## Searching among crystals that contain platinum for a wanted elastic constant C13

I tried to identify which of 13 crystals that contain platinum has an elastic constant C13 matching 154.02 GPa within 6.00 GPa. For this I ran PBE calculations in the unnamed code, one candidate at a time. I started from earlier calculations of the formation energy, which I collected for all candidates in this table:

\begin{tabular}{lrr}
\hline
candidate & structure & formation energy (eV/atom) \\
\hline
Al5NiPt2Ru2 & P4mm & -0.786 \\
Cs2PtBr3Cl3 & R3m & -1.237 \\
AuPtSn2 & P-3m1 & -0.364 \\
Al3CuPt & P3m1 & -0.602 \\
Mn6PtIr & P-6m2 & -0.182 \\
Cs4PtRhF12 & P-3m1 & -2.208 \\
Al3NiPt & P3m1 & -0.793 \\
PtRu5 & P-6m2 & 0.007 \\
Cs4PtIrF12 & P-3m1 & -2.194 \\
InPt5Pb & P4/mmm & -0.193 \\
PdPtF6 & R-3 & -1.221 \\
CsRbPtBr3Cl3 & R3m & -1.216 \\
CsKPtBr3Cl3 & R3m & -1.199 \\
\hline
\end{tabular}

For crystals that contain platinum, earlier results suggest that the elastic constant C13 is mostly higher when the formation energy is higher. I used this rule to pick candidates.

1. For Cs4PtRhF12, the first candidate, I got an elastic constant C13 of 8.31 GPa.
2. Since the result was below the target, I moved to a higher formation energy and tried Al3CuPt (-0.602 eV/atom), which gave 63.33 GPa.
3. To bring the result up, I went to PtRu5, which has a higher formation energy (0.007 eV/atom). Its result was 174.37 GPa.
4. A straight line through the last two results puts the target at a formation energy of about -0.105 eV/atom. Of the candidates left, Mn6PtIr (-0.182 eV/atom) comes nearest, and it gave 157.72 GPa.

So this is the crystal I was searching for, and I stopped at this point.